## Matching a required minimum direct gap within crystals that contain germanium

The task in this entry is to find, among 12 crystals that contain germanium, one whose minimum direct gap is 0.676 eV within 0.060 eV. Each candidate is calculated separately with PBE in VASP 6.6.1. The following table collects the mean nearest-neighbour distances of the candidates, taken from earlier calculations.

<table>
<tr><th>candidate</th><th>mean nearest-neighbour distance (Å)</th></tr>
<tr><td>HfGeSn2As4 (Cm)</td><td>2.54</td></tr>
<tr><td>ZrHfGe2Se8 (P2)</td><td>2.48</td></tr>
<tr><td>MgGeN2 (Pna2_1)</td><td>1.93</td></tr>
<tr><td>ZrGeO4 (Pmc2_1)</td><td>1.95</td></tr>
<tr><td>HfGe3O8 (C2/m)</td><td>1.93</td></tr>
<tr><td>ZnGeP2 (I-42d)</td><td>2.36</td></tr>
<tr><td>Sc2ZrGeO7 (Cmc2_1)</td><td>1.96</td></tr>
<tr><td>Ti2Ge3SnO9 (P4/mmm)</td><td>2.10</td></tr>
<tr><td>GeS2 (P6_222)</td><td>2.27</td></tr>
<tr><td>MgGeO2 (Pm)</td><td>1.96</td></tr>
<tr><td>SiGe2SnO8 (P-1)</td><td>1.86</td></tr>
<tr><td>RbCdGeAs2 (P-1)</td><td>2.73</td></tr>
</table>

Among crystals that contain germanium, a larger mean nearest-neighbour distance has mostly gone with a smaller minimum direct gap in earlier results. I let this guide which candidate to try.

A first calculation, for ZrGeO4, gives a minimum direct gap of 2.189 eV. That is too high, so I turn to a crystal with a larger mean nearest-neighbour distance: HfGeSn2As4, whose mean nearest-neighbour distance is 2.54 Å. It gives 0.694 eV. The search is complete after two runs, since this is the crystal sought.